### Selecting a crystal from crystals of space group P6_3mc by its minimum direct gap

The aim is to find which of 11 crystals of space group P6_3mc has a minimum direct gap of 2.01 eV, within 0.04 eV. The minimum direct gap is calculated for one candidate at a time, with PBE+D3(BJ) in CP2K 2026.2. Structural relaxation preceded these calculations and was done with PBE.

Each candidate's mean atomic mass is already available. The values are given below.

| candidate | mean atomic mass (u) |
|---|---|
| Na6MgO4 | 20.57 |
| K6MgTe4 | 69.94 |
| ZnSe | 72.18 |
| Li6MgO4 | 11.81 |
| K6ZnTe4 | 73.67 |
| ZnO | 40.69 |
| ZnS | 48.72 |
| K6HgTe4 | 85.96 |
| CdS | 72.23 |
| ZnTe | 96.49 |
| K6CdTe4 | 77.95 |

Earlier results for crystals of space group P6_3mc point to a relation between mean atomic mass and minimum direct gap. A higher mean atomic mass mostly comes with a smaller minimum direct gap. The search is guided by this relation.

K6MgTe4 is calculated first. The result is 1.92 eV.

Being below the target, this calls for a candidate with a lower mean atomic mass. ZnS, at 48.72 u, gives 2.01 eV.

The target was 2.01 eV, and this result lies within the tolerance. This crystal is therefore the one that was sought.